### Which of the films with (0001) faces has the wanted electron affinity

The aim is to find, among 12 films with (0001) faces, one with an electron affinity of 3.7 eV, within a tolerance of 0.1 eV. The calculations use HSE06@PBE in GPAW and are done one candidate at a time. The crystal structures were relaxed beforehand with a different method, r2SCAN.

We already have the band gap of every candidate from earlier calculations. These values are:

```json
[
  {"candidate": "Si2Ge2Cl(0001)", "crystal structure": "–", "film": "13 Å, H-capped, Cl at the surface", "band gap (eV)": 1.118},
  {"candidate": "SiGe(0001)", "crystal structure": "P-6m2", "film": "6.5 Å, H-capped", "band gap (eV)": 1.677},
  {"candidate": "ZnSnO3(0001)", "crystal structure": "R-3", "film": "18.7 Å", "band gap (eV)": 3.527},
  {"candidate": "LuInO3(0001)", "crystal structure": "R-3", "film": "9.8 Å", "band gap (eV)": 3.684},
  {"candidate": "Si3As3N(0001)", "crystal structure": "P6_3/m", "film": "7.7 Å", "band gap (eV)": 1.124},
  {"candidate": "MgSiO3(0001)", "crystal structure": "R-3", "film": "13.7 Å", "band gap (eV)": 5.406},
  {"candidate": "BeF2(0001)", "crystal structure": "P3_121", "film": "5.3 Å", "band gap (eV)": 9.539},
  {"candidate": "SiSn(0001)", "crystal structure": "P-6m2", "film": "7.0 Å, H-capped", "band gap (eV)": 1.052},
  {"candidate": "LaCl3(0001)", "crystal structure": "P6_3/m", "film": "8.7 Å", "band gap (eV)": 6.548},
  {"candidate": "LuOF(0001)", "crystal structure": "R-3m", "film": "18.6 Å", "band gap (eV)": 6.192},
  {"candidate": "La2O3(0001)", "crystal structure": "P-3m1", "film": "6.0 Å", "band gap (eV)": 5.374},
  {"candidate": "Si2Ge2H(0001)", "crystal structure": "–", "film": "13 Å, H-capped, H at the surface", "band gap (eV)": 1.291}
]
```

We rely on a trend seen in earlier results for films with (0001) faces. Those with a larger band gap mostly have a smaller electron affinity.

The first candidate is LaCl3(0001), whose electron affinity comes out at 1.5 eV. Since the value falls short of the target, Si2Ge2H(0001) was taken next because of its smaller band gap of 1.291 eV. The result is 3.4 eV. The value lies below the target. The next candidate, SiSn(0001), has a smaller band gap of 1.052 eV and yields 3.7 eV. This is the crystal we were looking for, and the search ends here.